The biaxial strain in the (111) plane is sought at which the Fermi velocity of LuH2 (fluorite) reaches 7.204 ×10⁵ m/s, within 0.005 ×10⁵ m/s. This is answered by calculations with PBE in CP2K. No settings other than -1, -0.5, 0, +0.5 and +1 % can be used for the runs.

The search is started at 0 %. The result is 7.215 ×10⁵ m/s. The value is too high. Which way to go cannot be told from one run. A second run at -1 % gives 7.259 ×10⁵ m/s. That step led away from the target. The next run is made at +1 %, giving 7.165 ×10⁵ m/s. One result at 0 % and one at +1 % enclose the target. So the next run is made at +0.5 %, giving 7.191 ×10⁵ m/s. No setting meets the tolerance. The target of 7.204 ×10⁵ m/s lies between the results of 0 % and +0.5 %, which are neighbours among the available settings. Neither result is close enough. The nearest is obtained with 0 %, at 7.215 ×10⁵ m/s. A straight line between the two results reaches the target at about +0.23 %.